The goal here is to find the thickness of a film with (110) faces at which CdO (zinc blende) has a minimum direct gap of 0.435 eV, within 0.020 eV. We answer this with LDA, using GPAW with local orbitals. The crystal structures were relaxed beforehand with PBEsol, a different method from the one used for these calculations. Keep in mind that the settings are fixed in advance. Only 5.4, 7.2, 9 and 10.7 Å can be used.

We start at 9 Å. This gives 0.515 eV. The value is above the target. With only one run, the direction is not yet known, so we try 5.4 Å next, which gives 0.775 eV. This took us further from the target. A run on the other side, at 10.7 Å, yields 0.444 eV. With this result close enough to 0.435 eV, the search ends after three runs.